At what biaxial strain in the (010) plane does the volume per atom of Mg3GeO4 (Cm) come to 11.37 Å³, within 0.05 Å³? To find out, we ran rev-vdW-DF2 calculations in VASP at several settings. The calculations can only be carried out at -3, -1.5, 0, +1.5 and +3 %, so the answer has to come from among these settings.

The search begins at -3 %, where the value is 10.39 Å³. Our current value is too low. Physics points the way here: stretching a crystal usually gives it more volume. Following that, we moved to -1.5 % and obtained 10.62 Å³. From a straight line through the previous two points, the target should lie at roughly +3.4 %. Running at the nearest setting, +3 %, gives 11.38 Å³. That is close enough to the target of 11.37 Å³, and no further runs are needed.

The table below lists every run described above, in the order they were carried out.

| strain (%) | volume per atom (Å³) |
|---|---|
| -3 | 10.39 |
| -1.5 | 10.62 |
| 3 | 11.38 |